The aim here is to find, among 11 crystals that contain barium, one with a density of 6.45 g/cm³ to within 0.09 g/cm³. Each candidate is calculated in turn using SevenNet-l3i5+D3(BJ) in SevenNet 0.13.0.

Below we list the mean atomic mass, which is already available for all candidates.

| candidate | structure | mean atomic mass (u) |
|---|---|---|
| Ba2PbO4 | I4/mmm | 78 |
| Ba3Sr2Ta2Nb2O15 | P3m1 | 57 |
| BaSrZr2O6 | Amm2 | 50 |
| Ba2Hf7O16 | R-3 | 71 |
| BaTi2SnO6 | Amm2 | 45 |
| BaZrSn2O7 | Imma | 53 |
| Ba2SrZr3O9 | P4/mmm | 52 |
| BaGe2SnO7 | Imma | 47 |
| BaCa3Zr4O12 | P-42m | 41 |
| BaAl2SnO6 | R32 | 41 |
| BaMgTi2O6 | R3m | 35 |

Looking at earlier results for crystals that contain barium, a higher mean atomic mass usually comes with a higher density. The search makes use of this. The search opens with BaMgTi2O6, and its density is 4.68 g/cm³. Since the result is below the target, the next candidate should have a higher mean atomic mass. We pick BaZrSn2O7 (53 u), which gives 6.38 g/cm³. This is the crystal we were looking for, so the search stops here.